## Setting the biaxial strain in the (0001) plane to obtain a target volume per atom for W2C (CdI2 type)

Our question concerns W2C (CdI2 type): what biaxial strain in the (0001) plane brings its volume per atom to 12.435 Å³, give or take 0.020 Å³? To find out, we run PBEsol calculations in GPAW. Keep in mind that runs are available only at -1.6, -0.8, 0, +0.8 and +1.6 %, so the answer has to be one of these values.

As a starting point we take 0 %, and the result is 12.335 Å³. Our current result is too low, and we know that stretching a crystal usually gives it more volume. This tells us which side of the range to search, and the next run, with +1.6 %, gives 12.543 Å³. A straight line through the last two runs reaches the target at about +0.77 %. The nearest available setting is +0.8 %, and it gives 12.436 Å³. This result is within the tolerance, which completes the search.

The following table gathers the runs just described, keeping the order in which they were done.

| strain (%) | volume per atom (Å³) |
|---|---|
| 0 | 12.335 |
| 1.6 | 12.543 |
| 0.8 | 12.436 |